### Ru (hcp): uniaxial strain along z for a specified shortest interatomic distance

This search finds the uniaxial strain along z for which Ru (hcp) reaches a shortest interatomic distance of 2.648 Å, with a tolerance of 0.003 Å. Runs use r2SCAN in the unnamed code. Runs are possible only at -4.37, -1.06, 0, +0.41, +2.71 and +4.58 %.

The first run, at 0 %, gives 2.641 Å. The value is too low. Since stretching a crystal usually moves its atoms apart, the next run uses +2.71 %, which gives 2.688 Å. A linear estimate from the last two runs puts the target at about +0.40 %. The run at +0.41 %, the closest setting, gives 2.648 Å. That meets the target within the tolerance. The search stops here after three runs.